Which of these 13 crystals of space group P3m1 has a minimum direct gap of 3.70 eV, within 0.10 eV? We calculate the minimum direct gap one candidate at a time with LDA in SIESTA. We already have the mean atomic mass of each candidate, shown below.

| candidate | mean atomic mass (u) |
|---|---|
| TiSi2GeO8 | 25.4 |
| MgZnS2 | 38.5 |
| CuAgI2 | 106.3 |
| W2Te2SeS | 122.3 |
| Cu5AgCl6 | 53.2 |
| AlAgS2 | 49.7 |
| Mg2PI | 51.6 |
| AlIn5N6 | 57.1 |
| GaBN2 | 27.1 |
| HgPbS2 | 118.0 |
| AlGa2AsP2 | 50.5 |
| Al5InN6 | 27.8 |
| Cd6SeS5 | 76.1 |

Among crystals of space group P3m1, a higher mean atomic mass has mostly gone with a smaller minimum direct gap in earlier results. That guides which candidate we try.

1. First up is Cu5AgCl6, which gives 0.69 eV.
2. Too low. We move to a lower mean atomic mass and take TiSi2GeO8, with 25.4 u, which gives 4.66 eV.
3. A linear estimate through the last two points suggests a mean atomic mass near 32.1 u. Al5InN6, with 27.8 u, is the nearest candidate left, and it gives 1.73 eV.
4. Since that is too low, we choose GaBN2, with a lower mean atomic mass of 27.1 u, and obtain 3.64 eV.

With 3.64 eV, GaBN2 is within range of 3.70 eV. That took four runs.